At what biaxial strain in the (001) plane does the isotopically pure lattice thermal conductivity at 300 K of BP (zinc blende) reach 524 W/(m K), within 10 W/(m K)? Calculations with PET-OMat-S in UPET 0.3.1 answer this. Only -2.4, -1.2, 0, +1.2 and +2.4 % can be used as settings.

First run: 457 W/(m K) at 0 %. The result is too low. With only one point, the direction is unknown. A second run at +2.4 % gives 363 W/(m K).

The last two points, joined by a straight line, meet the target at about -1.7 %. The closest setting on offer is -1.2 %. There the value is 521 W/(m K). That is within the allowed distance from 524 W/(m K). The search is complete.

The complete set of runs is tabulated here in sequence.

| strain (%) | lattice thermal conductivity at 300 K, single isotopes (W/(m K)) |
|---|---|
| 0 | 457 |
| 2.4 | 363 |
| -1.2 | 521 |